For WO3 (ReO3 type), we search for the strain along [111] under uniaxial stress at which the transverse strain equals 0.453 % within 0.090 %. All runs use r2SCAN in VASP. The set of possible settings consists of -2.4, -1.2, +1.2 and +2.4 % and nothing in between.

The first run, at -2.4 %, gives 0.894 %.
The current result is too high. We use the fact that a crystal that is stretched in one direction usually shrinks across it and choose -1.2 % as the next setting. This run gives 0.445 %.
That is close enough to the target 0.453 %, and the search ends. It takes two runs in total.